## Searching crystals of space group R-3 for a target minimum direct gap

Task: among 13 crystals of space group R-3, find one with a minimum direct gap of 1.07 eV, within 0.20 eV. I compute one candidate at a time, using LAK in VASP. All structures had been relaxed with PBE first. Each candidate with its known mean atomic mass:

| candidate | mean atomic mass (u) |
|---|---|
| Li8PbO6 | 24 |
| AgSbO3 | 56 |
| TlSbO3 | 75 |
| TaCd2BiO6 | 71 |
| TaAg2SbO6 | 61 |
| RbAsF6 | 34 |
| Al2O3 | 20 |
| MgSiO3 | 20 |
| Hf8O13 | 78 |
| GaInO3 | 47 |
| La2ZnNiO6 | 50 |
| Li8HfO6 | 22 |
| In2O3 | 56 |

I rely on a trend seen in earlier results for crystals of space group R-3: a higher mean atomic mass usually means a smaller minimum direct gap.

The first calculation, for Al2O3, gives 6.80 eV. The result is above the target, so the next pick has a higher mean atomic mass. That is TlSbO3, with 75 u, and it gives 3.04 eV. Too high. Moving to a higher mean atomic mass, the next choice is Hf8O13 (78 u), which yields 1.06 eV. This is the crystal I was looking for.